A volume per atom to order: choosing from crystals of four elements

The task: find among 11 crystals of four elements one whose volume per atom is 20.6 Å³, within 0.3 Å³. I worked through the candidates one at a time with PBE+U in VASP.

The mean atomic mass is already known for all candidates, as listed here:

| candidate | structure | mean atomic mass (u) |
|---|---|---|
| RbK2Fe3F9 | P6_3/mmc | 33.5 |
| CsMnInF6 | Imma | 46.3 |
| Na3Li2FeF8 | R-3m | 20.8 |
| LiVCoF6 | P321 | 25.6 |
| V2NiO3F6 | Cc | 26.9 |
| CsVRe2O8 | P-3m1 | 57.0 |
| Ga2Fe2Bi2O9 | Pbam | 54.2 |
| Ba3MnCr2O9 | C2 | 47.7 |
| CsNi2As6O18 | Cm | 36.6 |
| Rb2VMnF8 | P2/c | 35.7 |
| CrCo4SbO8 | C2/m | 38.4 |

To pick the next candidate, I leaned on a pattern seen in earlier results for crystals of four elements: where the mean atomic mass is higher, the volume per atom is mostly larger as well.

I started with V2NiO3F6, which gives 13.6 Å³. The result is below the target, so I picked CsVRe2O8, whose mean atomic mass is higher at 57.0 u. It gives 20.6 Å³. This crystal fits the target of 20.6 Å³, and I stopped there after two runs.